The task is to find the strain along [111] under uniaxial stress at which Li2O (antifluorite) has an isotopically pure lattice thermal conductivity at 300 K of 14.0 W/(m K), to within 0.3 W/(m K). The calculations use PET-OMat-S in UPET 0.3.1. The available settings are 0, +1.5, +3 and +4.5 %, and no others can be used for a run.

The starting run at 0 % comes out at 20.8 W/(m K).
With the first run at one end of the range giving too high a value, the search can only continue toward the other end. The next step is +1.5 %, which yields 18.9 W/(m K).
Drawing a straight line through the last two points, we expect the target at about +5.4 %. At +4.5 %, the nearest setting we can use, the result is 13.9 W/(m K).
This matches the target of 14.0 W/(m K) within the tolerance, so the search stops after three runs.